**What pressure gives CdPbS2 (I4/mcm) the volume per atom we are after**

The aim here is to find the pressure at which CdPbS2 (I4/mcm) has a volume per atom of 20.883 Å³, give or take 0.090 Å³, using calculations with r2SCAN in the unnamed code. Any answer has to come from a short list, since runs are available at 0, 1.5, 3, 4.5 and 6 GPa and nowhere in between.

We begin at 0 GPa, which yields 22.752 Å³. At this point the value is too high. It is well established that pressure lowers the volume per atom, so 1.5 GPa is the sensible next step. It gives 22.202 Å³. Drawing a straight line through the two most recent results puts the target near 5.1 GPa. We run at 4.5 GPa, the closest setting on offer, and get 21.288 Å³. A linear estimate from the last two runs points to roughly 5.8 GPa, so the next run is at 6 GPa, the nearest available, giving 20.899 Å³. That lies within the tolerance, and no further runs are needed.

The table below lists every calculation described above, in the order in which it was carried out.

```
pressure (GPa)  volume per atom (Å³)
0                             22.752
1.5                           22.202
4.5                           21.288
6                             20.899
```